A search was made among 14 crystals that contain gallium for a band gap of 0.73 eV, within 0.07 eV, with each candidate calculated in turn using r2SCAN+D3(BJ) in the unnamed code. The following table records the mean nearest-neighbour distance of the candidates, taken from calculations made earlier.

```
candidate          mean nearest-neighbour distance (Å)
GaCuO2 (P6_3/mmc)                                 1.88
Al3Ga5Se8 (P3m1)                                  2.45
GaBiTeSe2 (R3m)                                   2.78
Ga3AlN4 (Pm)                                      1.91
AlGa2In3N6 (Cm)                                   1.98
GaInAsP (R3m)                                     2.42
Ga4Se3S (Pm)                                      2.41
GaInSe2 (R3m)                                     2.55
AlGaIn4P6 (Cm)                                    2.46
Ga2InN3 (I-4m2)                                   1.99
GaSe (R3m)                                        2.44
ScGaIn2N4 (I-4)                                   2.03
GaInTeSe (P-6m2)                                  2.60
Ga2Bi2Te3S3 (Pm)                                  2.65
```

Earlier work on crystals that contain gallium had shown a general tendency for a larger mean nearest-neighbour distance to accompany a smaller band gap, and the search followed this tendency.

The first candidate was Ga2InN3, whose band gap came out as 1.07 eV.

To lower the result, a candidate with a larger mean nearest-neighbour distance was selected, namely ScGaIn2N4 (2.03 Å). It gave 1.92 eV.

For ScGaIn2N4, the result moved in the wrong direction, so the mean nearest-neighbour distance alone did not determine the outcome. As the value exceeded the target, the next candidate was GaInSe2, whose mean nearest-neighbour distance was larger at 2.55 Å. The result was 0.91 eV.

By a linear estimate from the two latest results, the target corresponds to a mean nearest-neighbour distance of about 2.64 Å. The closest remaining candidate, Ga2Bi2Te3S3 at 2.65 Å, yielded 0.24 eV.

A linear estimate based on the last two results gave a mean nearest-neighbour distance of about 2.58 Å. The candidate GaInTeSe, with 2.60 Å, was closest and resulted in 0.73 eV.

This crystal satisfied the requirement of 0.73 eV, and the search closed after five runs.